This section determines the pressure at which GaInSb2 (R3m) attains a volume per atom of 32.5 Å³, with a tolerance of 0.2 Å³. All runs use PBE in GPAW. The available runs are limited to 0, 1.5, 3 and 6 GPa.

A first calculation at 0 GPa gives 33.0 Å³.

The value so far is too high. It is known that pressure lowers the volume per atom. The next setting is therefore 1.5 GPa, on the side this points to. It gives 31.9 Å³. The search ends without a setting that meets the tolerance. The target of 32.5 Å³ is bracketed by the results for 0 GPa and 1.5 GPa, which are neighbours. Of these, 0 GPa comes closest, with 33.0 Å³. Between the two results, a straight line meets the target near 0.7 GPa.